We asked at which strain along [100] under uniaxial stress the volume per atom of MnCo7 (Cmm2) reaches 11.18 Å³, to within 0.01 Å³, and answered this with MEAM calculations in LAMMPS. Runs could be performed only at 0, +1, +2 and +3 %.

At 0 %, the first calculation yields 11.10 Å³. At this point the value is too low. It is known that stretching a crystal usually gives it more volume. Following this, we chose +2 %, which gives 11.19 Å³. That result lies within the tolerance, so the search stops after two runs.